Which of the crystals that contain hafnium has the wanted formation energy?

Using PBEsol in VASP, we calculate the formation energy of 15 crystals that contain hafnium one at a time until one reaches −1.612 eV/atom, within 0.100 eV/atom. Below we list the mean atomic mass of the candidates, known beforehand.

| candidate | structure | mean atomic mass (u) |
|---|---|---|
| HfTi5O6 | P-6 | 43 |
| CaHfZnIr | F-43m | 119 |
| CaHfCu10 | P6/mmm | 71 |
| Hf3CrN4 | Pm-3m | 80 |
| Hf4SeS7 | R3m | 85 |
| ZrHfTiGeO8 | I-4 | 43 |
| HfNb4N5 | C2/m | 62 |
| Ca2HfSnO6 | Amm2 | 47 |
| HfTi2MoC4 | C2/m | 52 |
| HfTi3Se8 | Cmmm | 79 |
| Zr4Hf2CO5 | P3m1 | 68 |
| Sr2ZrHfO6 | P4/mbm | 54 |
| HfTa3O8 | Pmmm | 71 |
| ZrHfSiSnSe8 | Pmmm | 87 |
| ZrHf2WN4 | P-3m1 | 86 |

For crystals that contain hafnium, earlier results link a higher mean atomic mass to a higher formation energy in most cases. We let this steer the search.

1. Our first choice, HfTa3O8, yields −2.873 eV/atom.
2. We need a higher value, so we choose ZrHfSiSnSe8, with a higher mean atomic mass of 87 u. Its result is −0.639 eV/atom.
3. Linear estimate: a mean atomic mass of about 80 u. Among the remaining crystals, Hf3CrN4 (80 u) comes nearest, and its result is −1.630 eV/atom.

So this is the crystal we want. The search takes three runs in total.